### Setting the lattice parameter a of CoNi3Si2Ge2 (Pm) through the share of Ni replaced by Pd

The share of Ni replaced by Pd is sought at which the lattice parameter a of CoNi3Si2Ge2 (Pm) reaches 5.1935 Å, within 0.0200 Å. This is answered by calculations with PBEsol in CP2K 2026.2. Available settings: 0, 33.3, 66.7 and 100 %. No other settings can be run.

The search is started at 66.7 %. The result is 5.4614 Å. This result is too high. To find the direction, a second run is needed. At 100 %, it gives 5.5717 Å. That step led away from the target. The next run is made at 0 %, giving 5.1895 Å. The run at 0 % gives 5.1895 Å. The target is met. The search took three runs. An interpolation between the runs places exactly 5.1935 Å at about 1.0 %.